# Finding the isotropic strain that gave BAs (zinc blende) a set band gap

Calculations with PBEsol in the unnamed code were used to find the isotropic strain that brought the band gap of BAs (zinc blende) to 1.04 eV, within 0.01 eV. Only the settings -3, -2, -1.5, -0.5, 0, +1, +1.5, +2, +2.5 and +3 % were available for runs.

Run 1 was made at 0 % and gave 1.08 eV.
Too high. With only one point the direction was not known, so a second run followed at -0.5 %, giving 1.07 eV.
From a straight line through the last two points, the target lay at about -2.00 %. At -2 %, the nearest available setting, the result was 1.02 eV.
A linear estimate placed the target at about -1.40 %. The run was made at -1.5 % instead, as the nearest possible setting, and gave 1.04 eV.
That met the target within the tolerance. The search was closed after four runs.